## Finding the strain along [0001] under uniaxial stress that gives CuPt (R-3m) a prescribed density

The density of CuPt (R-3m) is to be brought to 15.12 g/cm³, with a tolerance of 0.02 g/cm³, by varying the strain along [0001] under uniaxial stress. All values are obtained from PBE calculations in Quantum ESPRESSO 7.5. The settings at which a calculation may be performed are restricted to 0, +1.5, +3 and +4.5 %.

A first run is made at +1.5 %, and a value of 15.28 g/cm³ is obtained.

The next setting is fixed by the observation that stretching a crystal usually lowers its density. As the present value is too high, the run is made at +4.5 %. It gives 15.06 g/cm³.

The linear estimate from the last two runs is about +3.7 %. Since +3 % is the nearest available setting, it is chosen, and it gives 15.16 g/cm³.

The target 15.12 g/cm³ lies between the results for the neighbouring settings +3 % and +4.5 %, but neither result falls within the tolerance. The closest is obtained with +3 %, namely 15.16 g/cm³. A straight line between the two results reaches the target at about +3.6 %.

The table below lists the runs described above, in the order in which they were performed.

```
strain (%)  density (g/cm³)
1.5                   15.28
4.5                   15.06
3                     15.16
```